### Tuning the minimum optical phonon frequency of HgCdSe2 (P3m1): a search over pressure

The aim is to find the pressure at which the minimum optical phonon frequency of HgCdSe2 (P3m1) reaches 18.6 cm⁻¹, to within 0.7 cm⁻¹. This is determined from calculations with PBE in VASP. Calculations are available only at 0, 1, 2, 3 and 4 GPa.

A first run at 0 GPa yields 27.8 cm⁻¹. A value above the target from the first run, taken at an end of the range, leaves only one direction open. Next in that direction is 1 GPa, with a result of 25.3 cm⁻¹. The last two runs, joined by a straight line, reach the target at approximately 3.7 GPa. The next run is therefore at 4 GPa, which gives 14.7 cm⁻¹. On a linear estimate from the two latest runs, the target lies near 2.9 GPa. The nearest setting is 3 GPa, giving 18.8 cm⁻¹. The result is within the tolerance, and no further runs are needed.

Below is the full set of runs, listed in the order performed.

| pressure (GPa) | min. optical phonon at Γ (cm⁻¹) |
|---|---|
| 0 | 27.8 |
| 1 | 25.3 |
| 4 | 14.7 |
| 3 | 18.8 |